# Selecting one of the crystals that contain silicon by density

I looked among 12 crystals that contain silicon for a density of 4.52 g/cm³, within 0.30 g/cm³. The density was calculated for one candidate after another, with AM05 in VASP. The table below gives the known mean atomic mass of every candidate.

```
candidate    structure  mean atomic mass (u)
SiGeO4             I-4                  27.5
CrSi       zinc blende                  40.0
LaIrSi3           I4mm                  83.1
CoPt2Si6        I4/mmm                  68.6
TaMoSi           P-62m                 101.7
CaSi2             R-3m                  32.1
Ru2Si         P6_3/mmc                  76.7
SnGeSiC           Pmm2                  57.9
Hf2SiGeO8          I-4                  48.8
Si2GeC              Cm                  35.2
IrRuSiGe          P4mm                  98.5
ZrTiSi4           F222                  41.9
```

I relied on a trend seen in earlier results for crystals that contain silicon: where the mean atomic mass is higher, the density is mostly higher as well.

A first run for CoPt2Si6 gives 7.83 g/cm³.

Too high, so I looked for a lower mean atomic mass and took ZrTiSi4 (41.9 u). The result is 4.65 g/cm³.

This crystal is the one I was looking for.